**Selection from crystals of space group Im-3 by lattice parameter a**

To find which of 9 crystals of space group Im-3 reaches a lattice parameter a of 9.304 Å within 0.080 Å, the lattice parameter a is calculated for one candidate after another with PBE in VASP 6.6.1.

The table below lists the mean atomic mass already known for each candidate.

| candidate | mean atomic mass (u) |
|---|---|
| BaIn12Ni4 | 102.94 |
| Y12Fe6Pb | 84.69 |
| TbNi4As12 | 76.05 |
| Co4SnSb12 | 106.80 |
| FeSb3 | 105.28 |
| BaMn4Sb12 | 106.95 |
| Al12W | 39.05 |
| PrCo4P12 | 44.02 |
| MgV4Mn3O12 | 29.24 |

The choice follows a trend seen in earlier results for crystals of space group Im-3: where the mean atomic mass is higher, the lattice parameter a is mostly larger.

Starting with TbNi4As12 gives a lattice parameter a of 8.491 Å. To bring the value up, FeSb3 is taken next, with a higher mean atomic mass of 105.28 u. It gives 9.175 Å. The result falls short of the target. Next is a crystal with a higher mean atomic mass, BaMn4Sb12 (106.95 u), which gives 9.388 Å. To bring the value down, Co4SnSb12 is taken next, with a lower mean atomic mass of 106.80 u. It gives 9.193 Å. The search stops here with no match. For the mean atomic mass, the results so far and the search rule give a range of 106.80 u to 106.95 u, which contains no untried candidate. In total, four runs were made, and the closest was BaMn4Sb12 with 9.388 Å.